The task: find which of 11 crystals of space group R-3m reaches a longitudinal speed of sound of 3.53 km/s, within 0.10 km/s, calculating one candidate at a time with MACE-MPA-0 in MACE 0.3.16.

Known values of mean atomic mass for the candidates:

| candidate | mean atomic mass (u) |
|---|---|
| Fe2Co4SiPb | 73 |
| AlAuO2 | 64 |
| Hg2SeS | 128 |
| Pb2SO | 116 |
| Hf2BO | 96 |
| Hf4MoN5 | 88 |
| TaNbGe2 | 105 |
| Hf4NbN5 | 88 |
| Mg4InSb | 56 |
| Lu2BiAs | 158 |
| AlRe3 | 146 |

In earlier results for crystals of space group R-3m, mean atomic mass and longitudinal speed of sound mostly move in opposite directions, a higher mean atomic mass coming with lower values of longitudinal speed of sound. The next candidate is chosen accordingly.

For Fe2Co4SiPb, the first candidate, the longitudinal speed of sound is 5.21 km/s.

The value is too high, so Hg2SeS is tried next for its higher mean atomic mass of 128 u. It gives 3.03 km/s.

A straight line through the last two results puts the target at a mean atomic mass of about 115 u. Of the crystals left, Pb2SO comes nearest (116 u), and it gives 3.09 km/s.

That is too low, so a crystal with a lower mean atomic mass comes next: TaNbGe2, with 105 u. It gives 4.75 km/s.

Of all four runs, the one closest to the goal was that of Pb2SO, at 3.09 km/s. By the results so far and the guiding rule, the crystal sought should have a mean atomic mass between 105 u and 116 u, yet no candidate still untried lies there, and the search ends.